The goal is an in-plane stress of 5.084 GPa for Zr2HfN3 (I4/mmm), within 1.000 GPa. We vary the biaxial strain in the (100) plane and calculate each setting with PBEsol in Quantum ESPRESSO. We pick the answer from -2, -1, +1 and +2 %, because those are the only settings we can run.

Our first run uses +2 % and returns 10.008 GPa. So far the result is too high. We know that more stretching needs more tensile stress, so the next run uses +1 % and gives 5.191 GPa. This meets the target of 5.084 GPa within the tolerance, which ends the search after two runs.